The question here is which of 10 films with (110) faces that contain lithium has a density of states near the Fermi level of 0.57 states/eV per atom, within 0.01 states/eV per atom, where the density of states near the Fermi level is calculated with PBEsol in the unnamed code one candidate at a time.

Earlier calculations already give the mean nearest-neighbour distance of each candidate, as listed in the table below.

\begin{tabular}{lrrr}
\hline
candidate & crystal structure & film & mean nearest-neighbour distance (Å) \\
\hline
LiPb(110) & – & 10 Å, Pb at the surface & 2.975 \\
Li4Cd2AgAu(110) & – & 9 Å, Au at the surface & 2.717 \\
Li3Zn2Ag5(110) & – & 11 Å, Zn at the surface & 2.669 \\
LiAg(110) & – & 10 Å, Ag at the surface & 2.574 \\
Li4Cd2CuAg(110) & – & 9 Å, Cu at the surface & 2.631 \\
Li5Cd2(110) & – & 11 Å, Cd at the surface & 2.843 \\
Li5Mg2(110) & – & 11 Å, Mg at the surface & 3.019 \\
Li4Cd2AgHg(110) & – & 9 Å, Hg at the surface & 2.780 \\
LiGaAu(110) & half-Heusler & 19.1 Å & 2.563 \\
LiHf2Cd(110) & – & 9 Å, Li at the surface & 2.898 \\
\hline
\end{tabular}

The choice is guided by a pattern seen in earlier results for films with (110) faces that contain lithium: a larger mean nearest-neighbour distance mostly comes with a higher density of states near the Fermi level.

Starting with LiAg(110), the density of states near the Fermi level is 0.32 states/eV per atom. Below target. A candidate with a larger mean nearest-neighbour distance is taken: Li4Cd2AgHg(110), mean nearest-neighbour distance = 2.780 Å, giving 0.42 states/eV per atom. Because the result is too low, we choose LiHf2Cd(110) next, whose mean nearest-neighbour distance of 2.898 Å is larger. Its value is 1.07 states/eV per atom. Drawing a straight line through the two latest results suggests a mean nearest-neighbour distance of roughly 2.807 Å. The closest remaining crystal is Li5Cd2(110), at 2.843 Å, which yields 0.53 states/eV per atom. The search is closed without a match. In the course of four runs, the computed results and the search rule together indicated that the crystal we want should have a mean nearest-neighbour distance between 2.843 Å and 2.898 Å, yet none of the candidates still left to try has a mean nearest-neighbour distance in that span. The closest we came was with Li5Cd2(110), at 0.53 states/eV per atom.